## Finding the pressure that gives Ba2Hf2Te3Se3 (P-6m2) the wanted mean nearest-neighbour distance

This search concerns Ba2Hf2Te3Se3 (P-6m2). We want the pressure at which its mean nearest-neighbour distance is 2.9123 Å, within 0.0020 Å. All runs use SevenNet-l3i5 in SevenNet 0.13.0. The available settings are 0, 1, 2, 3 and 4 GPa. No other values can be used.

The search starts at 0 GPa, with a result of 2.9607 Å. With 2 GPa we get 2.9348 Å. We chose this setting because the last value was too high and pressure usually brings the atoms closer together.

A straight line through the last two points crosses the target near 3.7 GPa. The closest setting we can run is 4 GPa. It gives 2.9129 Å. We are close enough to 2.9123 Å now, so we stop. In total we made three runs.

The following table gives each run from the steps above, in the order they were made.

```json
[
  {"pressure (GPa)": 0, "mean nearest-neighbour distance (Å)": 2.9607},
  {"pressure (GPa)": 2, "mean nearest-neighbour distance (Å)": 2.9348},
  {"pressure (GPa)": 4, "mean nearest-neighbour distance (Å)": 2.9129}
]
```